## Matching a required density among crystals that contain selenium

Of 13 crystals that contain selenium, one is sought whose density comes to 4.79 g/cm³, within 0.10 g/cm³. Each candidate is calculated in turn with rev-vdW-DF2 in Quantum ESPRESSO.

The table lists the known mean atomic mass of every candidate.

```
candidate          mean atomic mass (u)
MoTeSe (Cm)                      100.84
BiSb3Te3Se3 (R3m)                119.40
ReSnSe4 (P-6m2)                  103.47
Co2SeSO (P-6m2)                   48.98
Ge2Sb2Se5 (P-3m1)                 87.07
Mo2Se3S (Pmn2_1)                  76.81
VSe2 (CdI2 type)                  69.63
Ga4Se3S (P3m1)                    68.48
BeSe (wurtzite)                   43.99
AlInTeSe (P3m1)                   87.09
Zr3TiSe8 (P-3m1)                  79.44
Sc4Te5Se (Cm)                     89.68
Ge3PbTe2SeS (Pm)                  98.92
```

For crystals that contain selenium, earlier results link a higher mean atomic mass to a higher density in most cases. The choice of the next candidate follows this trend. First comes Ge2Sb2Se5. Its density is 5.75 g/cm³. This is too high, so the next candidate has a lower mean atomic mass: Ga4Se3S, at 68.48 u. It gives 4.70 g/cm³. The result lies within the tolerance, so this crystal is the one sought. The search took two runs.